Sheets that contain selenium with a chosen in-plane Young's modulus

Which of these 8 sheets that contain selenium has an in-plane Young's modulus of 63.2 N/m, within 2.0 N/m? The in-plane Young's modulus is calculated with r2SCAN+SOC in the unnamed code, one candidate at a time. From earlier calculations, the candidates have the following values of mean nearest-neighbour distance.

\begin{tabular}{lr}
\hline
candidate & mean nearest-neighbour distance (Å) \\
\hline
NbWSe4 & 2.549 \\
GaSe & 2.451 \\
TaSeS & 2.513 \\
ZrSnSe4 & 2.696 \\
WSeS & 2.447 \\
GaInSe2 & 2.561 \\
WSn3SeS7 & 2.486 \\
NbSeS & 2.520 \\
\hline
\end{tabular}

Earlier results for sheets that contain selenium show that those with a larger mean nearest-neighbour distance mostly have a lower in-plane Young's modulus, which helps guide the choice.

A first calculation for TaSeS yields an in-plane Young's modulus of 105.2 N/m. Since the result is above the target, a crystal with a larger mean nearest-neighbour distance comes next. ZrSnSe4, at 2.696 Å, gives 52.8 N/m. That is below the target. Next comes GaInSe2, with a smaller mean nearest-neighbour distance of 2.561 Å, and it gives 62.4 N/m. So this is the crystal in question, and the search stops after three runs.